### Screening crystals that contain zirconium for a target formation energy

From a set of 14 crystals that contain zirconium, a crystal with a formation energy of −2.990 eV/atom is sought, with a tolerance of 0.100 eV/atom. The formation energy is computed for one candidate at a time using PBEsol in VASP 6.6.1. Values of the mean nearest-neighbour distance from earlier calculations are available for each candidate and are shown in the table below.

| candidate | structure | mean nearest-neighbour distance (Å) |
|---|---|---|
| ZrNb3O8 | P2/m | 2.02 |
| ZrMnGa2 | Cmmm | 2.67 |
| Zr2Hf2CN3 | P-6m2 | 2.28 |
| Ba3ZrPb2O9 | P-3m1 | 2.28 |
| Mg2ZrHfO6 | Fm-3m | 2.19 |
| ZrHfGe2N4 | Pmm2 | 2.23 |
| Zr2Hf2Si3Ge | Pm | 2.58 |
| Sr2ZrSnO6 | P4/mcc | 2.17 |
| ZrHf2SiO8 | I-4m2 | 1.84 |
| CaZrTiPbO6 | P4mm | 2.05 |
| ZrSiO4 | Pmn2_1 | 1.86 |
| ZrTa2N3 | P-3m1 | 2.20 |
| Zr3HfS8 | Pm | 2.55 |
| ZrTiGe2O8 | C222 | 1.92 |

Previous calculations on crystals that contain zirconium show a tendency for the formation energy to be higher when the mean nearest-neighbour distance is larger. This tendency informs the choice of the next candidate.

Starting with Mg2ZrHfO6, the result obtained is −2.656 eV/atom. Since the result exceeds the target, the next candidate should have a smaller mean nearest-neighbour distance. CaZrTiPbO6, at 2.05 Å, is selected and yields −2.874 eV/atom. On a linear estimate from the last two results, the target corresponds to a mean nearest-neighbour distance of about 1.98 Å. The candidate nearest to this is ZrNb3O8, at 2.02 Å, and the calculation gives −2.816 eV/atom. The calculation for ZrNb3O8 moves the result away from the target. Since this contradicts the rule of thumb, the mean nearest-neighbour distance cannot be the only relevant factor. The search proceeds with the remaining candidates. As the result is too high, a candidate with a smaller mean nearest-neighbour distance is taken next. For ZrSiO4 (1.86 Å), the calculation gives −2.986 eV/atom. This crystal is therefore the one sought, and the search ends after four runs.